In this exercise, the band gap of 12 crystals that contain tellurium is calculated candidate by candidate with r2SCAN in the unnamed code, until one is found at 4.2 eV within 0.1 eV.

Earlier calculations provide the shortest interatomic distance for every candidate. These values are collected below.

```
candidate,shortest distance (Å)
GeTe (R3m),2.815
Ba2CaTeO6 (Fm-3m),1.930
CdTe (zinc blende),2.840
ZnTe (zinc blende),2.647
SnTe (rock salt),3.185
MoTe2 (Fm-3m),2.875
PbTe (rock salt),3.267
HgTe (zinc blende),2.846
TeO2 (fluorite),2.311
BeTe (zinc blende),2.450
MgTe (wurtzite),2.799
BeTe (rock salt),2.685
```

Earlier results for crystals that contain tellurium show that those with a larger shortest interatomic distance mostly have a smaller band gap. This guides the choice of the next candidate.

The first calculation, for BeTe (rock salt), yields a band gap of 0.0 eV. The value lies below the target, which points to a crystal with a smaller shortest interatomic distance. For TeO2, with 2.311 Å, the result is 1.0 eV. Since the value is too low, the next candidate should have a smaller shortest interatomic distance. We choose Ba2CaTeO6 (1.930 Å), which gives 4.2 eV. This crystal is therefore the one sought, and the search ends here.